Among 11 sheets that contain cadmium, the crystal with an electron affinity of 5.38 eV, within 0.06 eV, was searched for by calculating candidates individually with PBE in CP2K 2026.2.

The table below gives the mean nearest-neighbour distance of every candidate as known from previous calculations.

| candidate | mean nearest-neighbour distance (Å) |
|---|---|
| CaCdBr4 | 2.849 |
| CdGeCl6 | 2.390 |
| CdSnCl6 | 2.527 |
| CdSnSe2 | 2.675 |
| CdGeI4 | 3.046 |
| Sr3CaCd4Br16 | 2.869 |
| TiCdCl6 | 2.407 |
| CdHgBr4 | 2.849 |
| CdSnI4 | 3.085 |
| Cd2I2BrCl | 2.837 |
| Sc2CdSe4 | 2.577 |

The selection relied on a trend seen in earlier results for sheets that contain cadmium, in which a larger mean nearest-neighbour distance usually accompanies a smaller electron affinity.

We began with TiCdCl6, for which the electron affinity was calculated to be 5.90 eV. To lower the value, a candidate with a larger mean nearest-neighbour distance was selected. CdSnCl6, with 2.527 Å, gave 5.37 eV. This crystal thus satisfies the target of 5.38 eV and concludes the search.